Crystals of space group Cm: locating a crystal by its minimum direct gap

The aim is to find, among 8 crystals of space group Cm, one with a minimum direct gap of 1.82 eV (tolerance 0.03 eV). Each candidate is calculated in turn with HSE06@PBE in GPAW. Structures were not relaxed at this level but taken from a PBE relaxation.

The mean atomic mass of each candidate is already known:

| candidate | mean atomic mass (u) |
|---|---|
| KAgN2O4 | 30 |
| Al6SbAs4P | 51 |
| Zn4TeSe3 | 78 |
| Zn3Cd5Se8 | 87 |
| Ga5InAs5P | 72 |
| AlIn5P6 | 66 |
| Ga3InN4 | 48 |
| AlGa3As2P2 | 56 |

In crystals of space group Cm, the mean atomic mass and minimum direct gap have mostly moved in opposite directions in earlier results: a higher mean atomic mass, a smaller minimum direct gap. That is used to pick the next candidate. The first run, for Ga5InAs5P, gives 0.80 eV. The result is too low. Al6SbAs4P, whose mean atomic mass is 51 u and so lower, gives 2.14 eV. A linear estimate through the last two runs gives about 56 u in mean atomic mass. The closest candidate not yet run is AlGa3As2P2, at 56 u. It gives 1.82 eV. That is close enough to 1.82 eV to be within the tolerance, so this crystal is the one sought.